A search was made for the isotropic strain that brought the shortest interatomic distance of Os (hcp) to 2.723 Å, within 0.005 Å, using calculations with PBEsol in the unnamed plane-wave code. Only the settings -3, -2.5, -2, -1.5, -1, -0.5, 0, +0.5, +1, +1.5, +2, +2.5 and +3 % were accessible to the calculations.

The initial setting was 0 %, for which 2.669 Å was obtained.

The current value was too low, and because stretching the lattice lengthens the bonds, the search turned to the side this implied. At +1 % the result was 2.696 Å.

A linear estimate put the target at approximately +2.00 %. The closest setting that could be used was +2 %, where the result was 2.723 Å.

The value was within the tolerance, so the search concluded after three runs.